Finding the strain along [001] under uniaxial stress that gives W2TeO9 (Cmmm) a chosen band gap

The question here is at which strain along [001] under uniaxial stress the band gap of W2TeO9 (Cmmm) comes to 0.679 eV, to within 0.004 eV. Calculations with PBE in CP2K 2026.2 are used to find it. We take the crystal structures as relaxed earlier with PBEsol. Only the following settings can be computed: -3.6, -2.4, -1.2 and 0 %.

Our starting point is 0 %. There the result is 0.613 eV. Since the first run sat at an extreme setting and gave too low a value, only one direction is left to search. The next run used -1.2 %. It gave 0.649 eV. A straight line through the last two runs reaches the target at about -2.2 %. The nearest setting available is -2.4 %, which gives 0.677 eV. Since this falls within the tolerance, the search ends after three runs.